Starting from 8 crystals that contain tin, candidates were calculated one by one with WC in Elk 10.4.9 to find one with a band gap of 0.4 eV, within 0.1 eV. Before these calculations, all structures were relaxed with LDA.

The mean atomic mass was available for all candidates before the search and is shown in the following table.

```
candidate	structure	mean atomic mass (u)
BaSnO3	cubic perovskite	60.81
Sn3As4	P-43m	93.69
SnO2	rutile	50.24
CoNiSn4	R-3m	98.74
SnO2	Fd-3m	50.24
SnPbO3	Amm2	74.78
Ba2TiSnO6	Fm-3m	53.72
Ti2Fe4SnC	P4/mmm	56.23
```

Earlier results for crystals that contain tin showed that those with a higher mean atomic mass mostly had a smaller band gap. This guided the choice of candidates.

1. SnO2 (Fd-3m) was taken as the first candidate. Its band gap was 1.8 eV.
2. The result was above the target, and the next candidate was chosen with a higher mean atomic mass. This was SnPbO3 (74.78 u), which gave 1.5 eV.
3. Since the value was too high, Sn3As4 was calculated next, as its mean atomic mass of 93.69 u was higher. The result was 0.4 eV.

With this, the crystal matching 0.4 eV had been found, after three runs.